The task is to find the biaxial strain in the (0001) plane at which ZrS2 (CdI2 type) has a band gap of 0.497 eV, to within 0.008 eV. The calculations use PBE+D3(BJ) in VASP 6.6.1. The runs were limited to -2.4, -1.6, -0.8 and 0 %, and any answer has to be chosen from among these settings.

The search starts at 0 %, and the value there is 0.654 eV.
The search began at one boundary of the settings, where the value proved too high. Moving to the only side left, it tries −1.6 % and finds 0.555 eV.
Drawing a straight line through the last two points gives about −2.54 % for the target. The nearest setting we can use is −2.4 %. It gives 0.501 eV.
This meets the target within the tolerance, and the search stops after three runs.